**Selecting among crystals of space group Immm by formation energy**

The question is which of 13 crystals of space group Immm has a formation energy of −1.22 eV/atom, within 0.10 eV/atom. The formation energy is calculated with r2SCAN in GPAW, for one candidate at a time. The table lists each candidate with its mean atomic mass, which is already known.

```
candidate   mean atomic mass (u)
Sr2PdS3                       63
ZrW2C3                        82
NiAg2                         91
CuAg3Sn2                     104
W2Mo                         155
CuAu3Sn2                     149
MgZn3Cl8                      42
Sc3CoC4                       30
Ir3WO8                        74
Zr3SiO8                       36
Co2Ni3Si10                    38
Pt2Mo                        162
ZrHfSi2O8                     38
```

The choice is guided by earlier results. For crystals of space group Immm, those with a higher mean atomic mass mostly show a higher formation energy.

The first candidate is ZrW2C3. Its formation energy comes out as −0.24 eV/atom.

Since this is too high, MgZn3Cl8 is chosen next. Its mean atomic mass, 42 u, is lower. It gives −1.50 eV/atom.

By a linear estimate, the target needs a mean atomic mass of about 51 u. Among the remaining crystals, Sr2PdS3 is closest (63 u). It gives −1.71 eV/atom.

The result for Sr2PdS3 moved away from the target. This goes against the rule of thumb. So the mean atomic mass is not all that counts. The search goes on. Since the result is below the target, I chose a crystal with a higher mean atomic mass, namely Ir3WO8 (74 u), which gave −1.26 eV/atom.

So this crystal meets the target of −1.22 eV/atom. The search stops.